Dependence of the lattice parameter a of Ga2O3 (R-3) on share of Ga replaced by Sc

The question is which share of Ga replaced by Sc brings the lattice parameter a of Ga2O3 (R-3) to 5.07 Å, within 0.02 Å. It is answered by MACE-MPA-0+D3(BJ) calculations carried out with MACE. Runs are available at 0, 25, 50, 75 and 100 % and at no intermediate or further settings.

Starting at 25 %, the calculated value is 5.18 Å. Because the value is too high and one point does not give the direction, the next run is at 50 %. The result is 5.22 Å. Since the last step was in the wrong direction, 0 % on the other side is tried next. The result is 5.06 Å. This is within the tolerance, so the search ends after three runs. Interpolated between the calculated points, the setting for exactly 5.07 Å is about 2.1 %.

The table below records each of the runs described above in the sequence in which they were carried out.

| share replaced (%) | a (Å) |
|---|---|
| 25 | 5.18 |
| 50 | 5.22 |
| 0 | 5.06 |